### Screening crystals of space group R-3m for a required maximum zone-centre phonon frequency without LO shift

Target: a maximum zone-centre phonon frequency without LO shift of 704.9 cm⁻¹, within 40.0 cm⁻¹. Candidates: 15 crystals of space group R-3m. Method: PBEsol in VASP, one crystal per run. Previous calculations provide the volume per atom for every candidate:

```
candidate	volume per atom (Å³)
CsNaF2	18.8
NaYSe2	24.9
Sc3AlN4	10.5
Cs2Cd2Br3Cl3	30.6
KTlO2	15.6
CsNaI2O8	18.4
NaTiS2	17.5
K2ZnC2O6	12.0
Ca2IN	22.1
Cs2HgS2O6	17.8
CdSiN2	15.1
K2BrCl	32.8
PtRh	14.3
Sr2CuBrO2	21.8
Al2CO	10.0
```

Earlier results for crystals of space group R-3m show that those with a larger volume per atom mostly have a lower maximum zone-centre phonon frequency without LO shift. We use this to guide the choice of the next candidate.

The first candidate is KTlO2, and its maximum zone-centre phonon frequency without LO shift comes out at 415.1 cm⁻¹. Since the value is too low, the next choice is Sc3AlN4, whose volume per atom of 10.5 Å³ is smaller. It yields 695.2 cm⁻¹. This is close enough to the target, and the search among the candidates ends here after two runs.